Dependence of the band gap of ZnS (zinc blende) on the strain along [111] under uniaxial stress

This section determines the strain along [111] under uniaxial stress that brings the band gap of ZnS (zinc blende) to 3.20 eV, to within 0.01 eV, using G0W0@PBE as implemented in ABINIT 10.8.3. Structural relaxation was done separately, with PBEsol, before the properties were calculated. Calculations are available only at the settings 0, +0.8, +1.6 and +2.4 %.

The initial run is made at +0.8 % and gives 3.29 eV. The value is above the target, and one result alone does not indicate the direction to go. A second run at +1.6 % gives 3.25 eV. The last two results, joined by a straight line, point to about +2.60 %. Since the nearest available setting is +2.4 %, the next run is made there. It gives 3.20 eV. The result falls within the tolerance, which ends the search after three runs.